# Finding a wanted minimum optical phonon frequency among crystals that contain silver

Among 10 crystals that contain silver, I wanted to find one with a minimum optical phonon frequency of 112 cm⁻¹, allowing 3 cm⁻¹. Rather than calculating all of them, I computed the minimum optical phonon frequency with PET-OMat-S in UPET for one candidate after another.

For each candidate I already have the bulk modulus from previous calculations, which the following table lists.

```
candidate            bulk modulus (GPa)
AlAgRhRu (F-43m)                 175.23
Cu3Ag7Pd2Sn4 (Pm)                 85.29
Co2Cu2Ag (R3m)                   142.02
Mg3Ag2Se4 (P-43m)                 47.22
Ni4CuAgSn2 (Pm)                  138.91
Zn3Ga2Ag3 (Pmm2)                  71.34
NiCu4Ag3 (Pmm2)                  122.22
SrCoAgAs2 (P4/nmm)                78.73
CoCu5Ag2 (P3m1)                  127.14
Al6Co2AgIr3 (P-3m1)              174.49
```

In earlier results for crystals that contain silver, the bulk modulus and the minimum optical phonon frequency have mostly risen together, a higher bulk modulus going with a higher minimum optical phonon frequency. I follow this trend in picking the next candidate.

The first candidate is AlAgRhRu, with a minimum optical phonon frequency of 128 cm⁻¹. Too high. The next choice is therefore Co2Cu2Ag, with a lower bulk modulus of 142.02 GPa. Its result is 54 cm⁻¹. The straight line through the previous two points meets the target at a bulk modulus near 168.05 GPa. I chose Al6Co2AgIr3, at 174.49 GPa, as the nearest remaining candidate and found 68 cm⁻¹. The search therefore ends without a match. Taken together with the rule I followed in choosing candidates, the results so far place the wanted crystal at a bulk modulus between 174.49 GPa and 175.23 GPa, yet none of the candidates I have not tried falls in that interval. The nearest result came from AlAgRhRu, at 128 cm⁻¹.